The question is which of 10 crystals that contain indium has an effective hole mass of 0.244 mₑ, to within 0.007 mₑ. Candidates are calculated one after the other with PBE+D4 in CP2K. The crystal structures were relaxed beforehand with PBEsol.

The starting point is the minimum direct gap of each candidate, taken from earlier calculations. The table lists them.

| candidate | minimum direct gap (eV) |
|---|---|
| Al5Ga2InAs6P2 (Pm) | 1.29 |
| AlGaIn6N8 (P3m1) | 0.39 |
| AlGa2In3P6 (P31m) | 1.01 |
| Al5Ga2InSb2As6 (Pm) | 0.61 |
| AlGa4InAs2P4 (Cm) | 1.22 |
| Al3InN4 (P3m1) | 1.45 |
| GaIn5P6 (P3m1) | 0.51 |
| AlIn3P4 (R3m) | 1.06 |
| In3AsP2 (I-4m2) | 0.32 |
| Al3InAs3P (Pm) | 1.26 |

Earlier work on crystals that contain indium links the minimum direct gap to the effective hole mass. Where the minimum direct gap is larger, the effective hole mass is mostly larger as well. This guides the selection. For the first candidate, AlGa4InAs2P4, the effective hole mass is 0.201 mₑ. Since the result is too low, a candidate with a larger minimum direct gap is chosen. Al3InAs3P has a minimum direct gap of 1.26 eV and gives 0.238 mₑ. This crystal is therefore the one sought, and the search ends.